We search 14 crystals of space group R3m that contain sulfur for a longitudinal speed of sound of 2.217 km/s, allowing 0.100 km/s either way. One candidate at a time, the longitudinal speed of sound is calculated with PBEsol in the unnamed plane-wave code. From earlier calculations, we already know the volume per atom of each candidate. The table below lists these values.

| candidate | volume per atom (Å³) |
|---|---|
| MgGaInS4 | 21.387 |
| Li3TaSe3S | 29.200 |
| Zn2Cd2SeS3 | 22.689 |
| Hg5Se4S | 28.130 |
| Be3CdSeS3 | 17.073 |
| TaCu3SeS3 | 20.467 |
| In4CdSb4S | 32.765 |
| Hg5Te2Se2S | 30.295 |
| Cd5Te2Se2S | 29.712 |
| Sn4Se7S | 26.017 |
| Zn5Te2Se2S | 23.866 |
| NbVCS | 12.355 |
| Zn3HgSeS3 | 21.381 |
| Na3TaSe3S | 43.670 |

Among crystals of space group R3m that contain sulfur, a larger volume per atom usually goes with a lower longitudinal speed of sound, according to earlier results. This helps us decide which candidate to try next.

First up is NbVCS. Its longitudinal speed of sound is 7.417 km/s. That is too high, so next we take a crystal with a larger volume per atom: Na3TaSe3S, whose volume per atom is 43.670 Å³. It gives 2.237 km/s. With that, this crystal meets the target of 2.217 km/s, and no further candidates need checking.